A target Fermi velocity in crystals that contain sulfur

So we have 9 crystals that contain sulfur to pick from. Target Fermi velocity: 4.087 ×10⁵ m/s, tolerance 0.200 ×10⁵ m/s. Calculations are LDA in SIESTA 5.4.2, one crystal at a time. We didn't relax the structures in this step. They'd been relaxed with PBEsol before. We don't have to calculate the mean atomic mass. It's already known for every candidate:

| candidate | mean atomic mass (u) |
|---|---|
| HgPbSeS (Pmm2) | 129.71 |
| In2TeS (R-3m) | 97.32 |
| NiS (NiAs type) | 45.38 |
| Ga2TeS (R-3m) | 74.78 |
| Hg2TeS (R-3m) | 140.21 |
| InAgSeS (R3m) | 83.43 |
| MnCoS2 (R-3m) | 44.50 |
| ZnCoSO (P3m1) | 43.09 |
| PtTeS (P3m1) | 118.25 |

In crystals that contain sulfur, earlier results link the two. A higher mean atomic mass mostly means a higher Fermi velocity. We let that steer the choice. Start with ZnCoSO. It comes out at 1.339 ×10⁵ m/s. That's below the target. We go for a higher mean atomic mass: InAgSeS, with 83.43 u. Result: 4.094 ×10⁵ m/s. Good. This is the crystal we wanted.